### Searching tellurium-doped crystals that contain nitrogen for a chosen gap between filled and empty levels

Among 9 tellurium-doped crystals that contain nitrogen, we search for one with a gap between filled and empty levels of 1.41 eV, within 0.10 eV, calculating each candidate in turn with r2SCAN in the unnamed plane-wave code. Earlier work has calculated the distance to the site's neighbours for all candidates. The table lists them.

```
candidate   crystal structure                      defect  mean distance to neighbours (Å)
Al4Ga2P3N3               P3m1  Te-doped, cell of 48 atoms                           2.5541
PtN2                     Pa-3  Te-doped, cell of 24 atoms                           2.2436
Si3N4                    P31c  Te-doped, cell of 28 atoms                           2.0541
Th2BrN2Cl              P2_1/m  Te-doped, cell of 24 atoms                           3.6375
Ge3N4                  P6_3/m  Te-doped, cell of 28 atoms                           2.0942
GaN                  wurtzite  Te-doped, cell of 36 atoms                           2.2595
AgCSN                    Pnnm  Te-doped, cell of 32 atoms                           2.0317
CuPN2                   I-42d  Te-doped, cell of 32 atoms                           2.3703
Hf3N4                   I-43d  Te-doped, cell of 56 atoms                           2.3967
```

Earlier data on tellurium-doped crystals that contain nitrogen suggest that the distance to the site's neighbours and the gap between filled and empty levels move apart: a larger distance to the site's neighbours mostly comes with a smaller gap between filled and empty levels. The choice of candidates follows this. Te-doped AgCSN goes first, with a gap between filled and empty levels of 2.54 eV. Too high. We turn to Te-doped Hf3N4, whose distance to the site's neighbours is larger at 2.3967 Å, and obtain 1.38 eV. This is the crystal the search is after, found after two runs.